**Selecting from crystals that contain nitrogen by Grüneisen parameter**

This section searches 10 crystals that contain nitrogen for a Grüneisen parameter of 1.32, with a tolerance of 0.04. We compute the Grüneisen parameter of one candidate after another with PBEsol in VASP. For each candidate, the bulk modulus is already known from previous calculations. The table collects these values.

```
candidate          bulk modulus (GPa)
Ga2InN3 (P3m1)                    163
InBN2 (P-4m2)                     219
Zr2CN (R-3m)                      252
TiAlN2 (P-4m2)                    200
Al3PN2 (I-4m2)                    146
BNO4 (I-4)                        121
NaCNO (R3m)                        27
ZrHf3N4 (Pm-3m)                   288
Sr6BiSbN2 (Fm-3m)                  49
TaN (I4_1md)                      363
```

Earlier results for crystals that contain nitrogen show that those with a higher bulk modulus mostly have a larger Grüneisen parameter. This guides the choice of candidates.

The search starts with Al3PN2. Its Grüneisen parameter is 0.65. This result is too low, so we turn to a crystal with a higher bulk modulus: ZrHf3N4, whose bulk modulus is 288 GPa. It gives 1.82. The last two results, joined by a straight line, point to a bulk modulus of about 227 GPa. Of the candidates left, InBN2 (219 GPa) comes closest, and its calculation returns 1.33. The search ends with InBN2, whose value of 1.33 matches the target.